Goal: find, among 13 crystals of space group R3m, one with a maximum zone-centre phonon frequency without LO shift of 341.0 cm⁻¹ (±10.0 cm⁻¹). Each candidate is calculated in turn with PET-OMat-S+D3(BJ) in UPET 0.3.1.

Here are the candidates with their mean nearest-neighbour distance, taken from earlier calculations:

```
candidate,mean nearest-neighbour distance (Å)
Zn7Se2S5,2.349
Cd2PI,2.606
KLaBrN,2.772
Al2Ga2InSb5,2.675
Sc2GaIn2N5,2.235
Mg2AsBr,2.556
NaAgCl2,2.599
AlIn3Sb3N,2.337
Mg2PI,2.533
MgZn2Cd2Te5,2.709
Y2ScAlN4,2.268
MgSiN2,1.785
Y2O3,2.205
```

Among crystals of space group R3m, those with a larger mean nearest-neighbour distance have mostly had a lower maximum zone-centre phonon frequency without LO shift in earlier results. That guides which candidate to try.

Starting with Y2O3: 575.6 cm⁻¹. Above the target. A larger mean nearest-neighbour distance is tried with Mg2PI (2.533 Å), which gives 417.2 cm⁻¹. A linear estimate from the last two points gives a mean nearest-neighbour distance of about 2.691 Å. Al2Ga2InSb5 (2.675 Å) is nearest and gives 324.6 cm⁻¹. A straight line through the last two results puts the target at a mean nearest-neighbour distance of about 2.650 Å. Closest among those left is Cd2PI (2.606 Å), which gives 304.9 cm⁻¹. Cd2PI breaks the rule of thumb and moves away from the target. The mean nearest-neighbour distance isn't everything. As the value fell short of the target, Mg2AsBr, whose mean nearest-neighbour distance is smaller at 2.556 Å, was calculated next and gave 340.1 cm⁻¹. 340.1 cm⁻¹ for Mg2AsBr is close enough to 341.0 cm⁻¹. That took five runs.